Calculations with PBE in VASP are used to find the strain along the line at right angles to a shortest lattice vector under uniaxial stress that brings the mean nearest-neighbour distance of SnO (single layer) to 2.2444 Å, within 0.0006 Å. Calculations can be done at 0, +0.75, +1.5 and +2.25 % and at no other setting.

The first value, obtained at +1.5 %, is 2.2486 Å. The value is too high. Since a single run does not show the direction, a second one follows at 0 % and gives 2.2574 Å. By a linear estimate from the last two runs, the target lies at about +2.22 %. The next run is at +2.25 %, the nearest available setting, and gives 2.2444 Å. The result lies close enough to 2.2444 Å, so the search stops after three runs.